Tuning the pressure of Pb (diamond) by volume per atom

Goal: a pressure of 0.1 GPa for Pb (diamond), within 0.3 GPa, set by volume per atom. All runs are revPBE calculations in the unnamed code. The available settings are limited to 40.031, 40.672, 41.851, 43.67, 45.492, 49.129 and 50.949 Å³. No other values can be run.

Starting at 41.851 Å³ gives 2.3 GPa. The value is too high. Since a smaller volume means a higher pressure, the next run uses 45.492 Å³, which gives 0.0 GPa. This is close enough to 0.1 GPa. The search is complete.